## ScAlN2 (P4/mmm): maximum zone-centre phonon frequency without LO shift against biaxial strain in the (110) plane

For ScAlN2 (P4/mmm), the biaxial strain in the (110) plane is adjusted until the calculated maximum zone-centre phonon frequency without LO shift lies within 4 cm⁻¹ of 575 cm⁻¹. All runs use PBE in VASP. Runs can be performed at -2, -1, 0, +1 and +2 %, and at no other setting.

Run 1: at 0 %, result 616 cm⁻¹.

The value is above the target. To find which way the setting must move, a second run is made at +1 %, which gives 596 cm⁻¹.

Assuming a straight line through the last two results, the target lies near +2.0 %. The run is made at the closest available setting, +2 %, and gives 577 cm⁻¹.

With this result the target of 575 cm⁻¹ is reached within the tolerance, and the search stops.